Isotropic strain required for a target shortest interatomic distance of Te (diamond)

Target: a shortest interatomic distance of 3.13 Å for Te (diamond), within 0.01 Å, set by isotropic strain. Runs use PBE in the unnamed plane-wave code. Runs can be performed at -1.44, 0, +0.56 and +2.43 % and at no other setting.

A first run at 0 % yields 3.11 Å.

With the value too low and given that stretching the lattice lengthens the bonds, the next run uses +0.56 %. It gives 3.13 Å.

This meets the target within the tolerance, and no further runs are needed.